Calculations with GFN1-xTB, performed in tblite, are used to determine the biaxial strain in the (0001) plane at which Al3AsP2 (P3m1) attains a mean nearest-neighbour distance of 2.4042 Å, to within 0.0008 Å. The set of settings at which calculations were possible is limited to 0, +0.8, +1.6 and +2.4 %.

The first calculation, at 0 %, gives 2.3888 Å. The search has so far produced a value that is too low. As stretching a crystal usually moves its atoms apart, the next run is made at +0.8 %, which returns 2.3958 Å. A straight line through the preceding two runs meets the target at approximately +1.76 %. Since +1.6 % is the nearest setting available, the calculation is made there, giving 2.4010 Å. On a linear estimate from the last two points, the target should be reached at roughly +2.09 %. At +2.4 %, the nearest setting available, the calculation gives 2.4043 Å. With this result inside the tolerance, the search is complete after four runs.

The runs described above are collected in the following table, in the order in which they were carried out.

| strain (%) | mean nearest-neighbour distance (Å) |
|---|---|
| 0 | 2.3888 |
| 0.8 | 2.3958 |
| 1.6 | 2.4010 |
| 2.4 | 2.4043 |